Screening crystals of space group P4/mmm for a target mean nearest-neighbour distance

Using MACE 0.3.16 with MACE-MPA-0, we calculate the mean nearest-neighbour distance of 13 crystals of space group P4/mmm, one at a time, until one reaches 2.4058 Å within 0.0300 Å.

For all candidates, the mean atomic mass is known in advance:

```
candidate   mean atomic mass (u)
Zr2CuOs                    109.1
NaZr2InO6                   41.6
TaCo6Mo                     78.8
SrZnO2                      46.2
Fe6Pd5Pt                    88.5
NbV                         71.9
TiAlRu2                     69.2
HfNbO4                      55.9
LiBi                       108.0
InBi2BrO4                   84.6
TiAlPt2                    116.3
Ca2LiInO4                   33.2
MnCo2Ni2W5                 120.9
```

Since earlier results for crystals of space group P4/mmm mostly pair a higher mean atomic mass with a larger mean nearest-neighbour distance, we choose candidates accordingly.

Our first calculation, for TaCo6Mo, yields 2.5397 Å.

To bring the value down, the search moves to a lower mean atomic mass and takes TiAlRu2 (69.2 u), which gives 2.6363 Å.

Against expectation, TiAlRu2 moved the result away from the target. The mean atomic mass is clearly only part of the picture, and we continue. To bring the value down, the search moves to a lower mean atomic mass and takes SrZnO2 (46.2 u), which gives 2.4064 Å.

This is the crystal we were after, which completes the search.